At which biaxial strain in the (0001) plane does the minimum direct gap of GaInTeSe (R3m) come to 0.8 eV, within 0.1 eV? This is answered by PBE+D3(BJ) calculations carried out in VASP. Runs are restricted to -2.4, -1.2, 0 and +1.2 %, and no other settings can be used.

The calculation at 0 % yields 0.4 eV.

Too low. A second run at -2.4 % is needed to establish the direction and gives 0.8 eV.

This result lies within the tolerance of the target value, so no further runs were made.